# Finding a target formation energy among crystals of space group R-3 that contain sulfur

Calculations in UPET 0.3.1 with PET-OMat-S give the formation energy of one candidate at a time. The search covers 13 crystals of space group R-3 that contain sulfur. The target is -0.419 eV/atom, within 0.030 eV/atom.

The mean nearest-neighbour distance of every candidate is known from earlier calculations. Here they are.

| candidate | mean nearest-neighbour distance (Å) |
|---|---|
| Li2VBiS6 | 2.39 |
| Mo6PbS8 | 2.44 |
| ZnCdC2S6 | 1.90 |
| NdMo6S8 | 2.44 |
| Ba2ScTaS6 | 2.61 |
| Ba2TaPS6 | 2.60 |
| Na6InAuS4 | 2.64 |
| Li6InAuS4 | 2.40 |
| FeNi3S8 | 2.18 |
| Cr2S3 | 2.39 |
| AgMo6S8 | 2.42 |
| FeCo3S8 | 2.20 |
| Mo6SnS8 | 2.44 |

The choice is guided by earlier results. In crystals of space group R-3 that contain sulfur, a larger mean nearest-neighbour distance mostly comes with a lower formation energy.

We start with Ba2TaPS6. The result is -1.092 eV/atom. Below target, so the search turns to a smaller mean nearest-neighbour distance. FeCo3S8 has 2.20 Å and gives -0.405 eV/atom. This is within the tolerance. It is the crystal we were looking for.